# Finding a crystal with a given change in volume per atom among point defects in crystals that contain selenium

Our goal is a crystal with a change in volume per atom of 2.5 %, allowing 0.1 % either way. There are 10 point defects in crystals that contain selenium to choose from, and each calculation, done with MACE-MPA-0 in MACE, covers one of them. The table below lists the distance to the site's neighbours of each candidate, known from earlier calculations.

| candidate | crystal structure | defect | mean distance to neighbours (Å) |
|---|---|---|---|
| Al3CuAs2Se2 | P-4m2 | P-doped, cell of 32 atoms | 2.39 |
| Mg2CdSe3 | Cc | P-doped, cell of 36 atoms | 2.46 |
| GeSnSeS3 | C2/m | As-doped, cell of 24 atoms | 2.67 |
| Mg3TeSeS | P3m1 | Cd-doped, cell of 24 atoms | 2.67 |
| NaLaSeO | R3m | Cl-doped, cell of 52 atoms | 2.94 |
| Y4MgZnSe8 | F-43m | Sb-doped, cell of 28 atoms | 2.94 |
| CuBiSeO | P4/nmm | Cl-doped, cell of 32 atoms | 3.23 |
| MgCr5Se8 | F-43m | V-doped, cell of 28 atoms | 2.49 |
| Zn3CdSe2S2 | P3m1 | 8.33% Al | 2.34 |
| Mg2Hg2TeSe3 | P3m1 | As-doped, cell of 32 atoms | 2.55 |

For point defects in crystals that contain selenium, earlier results show the distance to the site's neighbours and the change in volume per atom mostly rising together, so a larger distance to the site's neighbours suggests a larger change in volume per atom. That guides our choice.

Starting with Zn3CdSe2S2 with 8.33% Al, we get 0.3 %. This is too low, so a crystal with a larger distance to the site's neighbours is chosen next: Cl-doped NaLaSeO, with a distance to the site's neighbours of 2.94 Å. It gives -0.8 %. So Cl-doped NaLaSeO did not behave as the rule of thumb predicts. The distance to the site's neighbours does not tell the whole story, but we continue the search. Since the result is too low, Cl-doped CuBiSeO comes next. Its distance to the site's neighbours of 3.23 Å is larger. The calculation gives 2.5 %. This crystal meets the target, and we have found it after three runs.